### Matching a wanted minimum direct gap within crystals of space group P-4m2

This search looks among 13 crystals of space group P-4m2 for one whose minimum direct gap is 0.75 eV within 0.08 eV, calculating candidates one by one with LDA in GPAW. The volume per atom of each candidate is known from earlier calculations and is listed in the following table.

\begin{tabular}{lr}
\hline
candidate & volume per atom (Å³) \\
\hline
AlGa2InP4 & 21.15 \\
Al3CuAs2Te2 & 24.15 \\
HfSnO4 & 10.86 \\
InAlSb2 & 30.61 \\
AlGa2InAs4 & 23.51 \\
CaScGaC2 & 15.84 \\
GaBN2 & 8.37 \\
HfGeO4 & 10.11 \\
AlGa3P4 & 20.08 \\
MgHgSe2 & 26.56 \\
Be4Te3Se & 20.13 \\
HfTiO4 & 9.98 \\
BeHgS2 & 18.62 \\
\hline
\end{tabular}

Previous results for crystals of space group P-4m2 suggest that their minimum direct gap mostly falls as the volume per atom rises, being smaller where the volume per atom is larger. This relation guided which candidates were tried.

The first calculation, for BeHgS2, yields 1.12 eV. To bring the result down, we choose a crystal with a larger volume per atom, AlGa2InP4 at 21.15 Å³, which gives 1.32 eV. With AlGa2InP4, the result moves away from the target despite the rule of thumb, so the volume per atom is not the only factor. The search goes on. With the result too high, the search moves to MgHgSe2, whose volume per atom of 26.56 Å³ is larger, and obtains 0.59 eV. From the last two results, a linear estimate suggests a volume per atom of about 25.37 Å³. Among the remaining crystals, Al3CuAs2Te2 (24.15 Å³) lies nearest and gives 0.76 eV. The search thus ends with this crystal as the one that was sought.